# Finding the right thickness of a film with (010) faces for a chosen minimum direct gap in Li2AgCl3 (Immm)

We look for the thickness of a film with (010) faces that gives Li2AgCl3 (Immm) a minimum direct gap of 3.38 eV, within 0.02 eV. Each run is a revPBE calculation in GPAW. These calculations start from structures that were already relaxed with PBEsol. Runs were possible at a fixed set of settings only. These were 5.2, 7.9, 10.5 and 13.1 Å.

The search begins at 10.5 Å, with a result of 3.20 eV.

The result is below the target. We need a second point to learn the direction. At 7.9 Å, we get 3.30 eV.

The value moved toward the target but stopped short. The next run, at 5.2 Å, gives 3.37 eV.

That meets the target of 3.38 eV, so the search is over.